The aim is to find the pressure at which CoSO4 (Cmcm) has a lattice parameter c of 6.5117 Å, to within 0.0100 Å. I use PBE in the unnamed code. Runs are available at 0, 1.5, 3 and 4.5 GPa and at no other settings.

I start at 0 GPa and obtain 6.6647 Å. Result so far: too high. It is known that pressure usually shortens the lattice parameters, which points to 1.5 GPa. That run gives 6.5834 Å. A straight line through the last two runs reaches the target at about 2.8 GPa. The nearest available setting is 3 GPa, which gives 6.5128 Å. This meets the target within the tolerance, which ends the search after three runs.